# Screening crystals of space group I4mm that contain nitrogen for a target density

The aim is to find which of 14 crystals of space group I4mm that contain nitrogen has a density of 5.7 g/cm³, to within 0.3 g/cm³. The density is calculated for one candidate at a time with PET-OMat-S in UPET. The mean atomic mass of each candidate is already known and is listed below.

```json
[
  {"candidate": "YSc2In2N5", "mean atomic mass (u)": 47.8},
  {"candidate": "ZrHf2CN2", "mean atomic mass (u)": 81.4},
  {"candidate": "Sc3AlInN5", "mean atomic mass (u)": 34.7},
  {"candidate": "Ti2VC2N", "mean atomic mass (u)": 30.8},
  {"candidate": "HfTi3NbN5", "mean atomic mass (u)": 48.5},
  {"candidate": "Ta4Se3SN4", "mean atomic mass (u)": 87.4},
  {"candidate": "Hf2NbCN2", "mean atomic mass (u)": 81.7},
  {"candidate": "Hf4Mo3C3N4", "mean atomic mass (u)": 78.1},
  {"candidate": "Ti2VW2N5", "mean atomic mass (u)": 58.4},
  {"candidate": "Ta3Nb4N7", "mean atomic mass (u)": 72.3},
  {"candidate": "HfTi2CN2", "mean atomic mass (u)": 52.4},
  {"candidate": "Ti2VMo2N5", "mean atomic mass (u)": 40.9},
  {"candidate": "HfTa2Nb2N5", "mean atomic mass (u)": 79.6},
  {"candidate": "YSc3In3N7", "mean atomic mass (u)": 47.6}
]
```

Among crystals of space group I4mm that contain nitrogen, a higher mean atomic mass has mostly gone with a higher density in earlier results. The search uses this to pick the next candidate.

1. HfTi3NbN5 is tried first and gives 7.7 g/cm³.
2. Too high, so Sc3AlInN5 is chosen next for its lower mean atomic mass of 34.7 u. Its result is 5.1 g/cm³.
3. A straight line through the last two results puts the target at a mean atomic mass of about 37.9 u. Of the candidates left, Ti2VMo2N5 comes nearest (40.9 u), and it gives 7.0 g/cm³.

The search ended without a match. Going by the results so far and the rule that guided the search, the wanted crystal should have a mean atomic mass between 34.7 u and 40.9 u, but none of the untried candidates falls within that range. The closest result was that of Sc3AlInN5, at 5.1 g/cm³.